Which of 10 crystals of space group P31m has a Young's modulus of 284.4 GPa, within 10.0 GPa? Candidates are calculated one at a time with GFN1-xTB in tblite 0.8.0. The following mean nearest-neighbour distances come from earlier calculations on the candidates.

```
candidate   mean nearest-neighbour distance (Å)
In6SbAs2P3                               2.6058
Si6GeSn5                                 2.4664
B6PN5                                    1.6164
Si6Ge5Sn                                 2.4551
B6P5N                                    1.8188
Si2GeSn                                  2.4593
SiGe8Sn3                                 2.5110
Al6SbAs3P2                               2.3919
AlGa5As6                                 2.4643
Si5PbC6                                  1.9509
```

For crystals of space group P31m, the Young's modulus is mostly lower where the mean nearest-neighbour distance is larger, according to earlier results. The next candidate is chosen on this basis.

Starting with B6PN5, the result is 650.4 GPa. To lower the result, Si6Ge5Sn is tried, with a larger mean nearest-neighbour distance of 2.4551 Å. It gives 94.0 GPa. This is too low, so the next candidate has a smaller mean nearest-neighbour distance: Si5PbC6, with 1.9509 Å. It gives 290.3 GPa. The search stops here, since this crystal matches 284.4 GPa.